A crystal with the wanted minimum direct gap among crystals of three elements

Among 12 crystals of three elements, I look for one with a minimum direct gap of 0.725 eV, within 0.100 eV, calculating one candidate at a time with LDA in VASP. These values use structures that I first relax with r2SCAN.

The mean atomic mass is known for all candidates, as listed below.

| candidate | mean atomic mass (u) |
|---|---|
| Ca2SO (Pmma) | 32 |
| Zn3HgS4 (P3m1) | 66 |
| Al3GaSb4 (R3m) | 80 |
| Pb2SeS (P3m1) | 131 |
| AlGa4N5 (R3m) | 38 |
| GeSnN2 (Ima2) | 55 |
| ScInO3 (R-3) | 42 |
| YAsO4 (I4_1/amd) | 38 |
| Cd8Te7Se (Pmm2) | 117 |
| HfSi3O8 (P2/m) | 33 |
| La4Y2O9 (C2/m) | 58 |
| Pb3Se2S (Immm) | 135 |

Earlier results for crystals of three elements show that those with a higher mean atomic mass mostly have a smaller minimum direct gap, and I use that to guide the choice. The first candidate is Cd8Te7Se, with a minimum direct gap of 0.330 eV. The value is too low. Next is Al3GaSb4, with a lower mean atomic mass of 80 u, and it gives 0.479 eV. Too low, so I move to a lower mean atomic mass. Zn3HgS4 has 66 u and comes out at 0.664 eV. It falls within the tolerance, so this crystal is the one, found after three runs.